### Finding the biaxial strain in the (0001) plane that gives Nb4Se5S3 (P3m1) a target density

Using VASP at the PBE+D3(BJ) level, we search for the biaxial strain in the (0001) plane that brings the density of Nb4Se5S3 (P3m1) to 6.4 g/cm³ within 0.1 g/cm³. We considered exclusively the values -3, -1.5, 0, +1.5 and +3 %.

The first run, at −1.5 %, gives 6.2 g/cm³.

At this stage the result is too low. It is known that stretching a crystal usually lowers its density. The search therefore moves to −3 %, which yields 6.4 g/cm³.

The result agrees with the target of 6.4 g/cm³ within the tolerance, and the search is complete.